To find the strain along [1-100] under uniaxial stress at which the transverse strain of Ga4TeSeS2 (P3m1) comes to -0.258 % within 0.050 %, we ran PBE+D3(BJ) calculations in GPAW 26.7.0. Only the settings -2, -1, +1 and +2 % were available for the runs.

A first run was made at -1 % and gave 0.248 %.

Because a crystal that is stretched in one direction usually shrinks across it and the last result was too high, the next setting followed directly: +2 %. Its run gave -0.480 %.

From a linear estimate through the last two runs, the target lay at about +1.1 %. We ran the nearest available setting, +1 %, and got -0.244 %.

That result met the target of -0.258 %, and no further runs were made.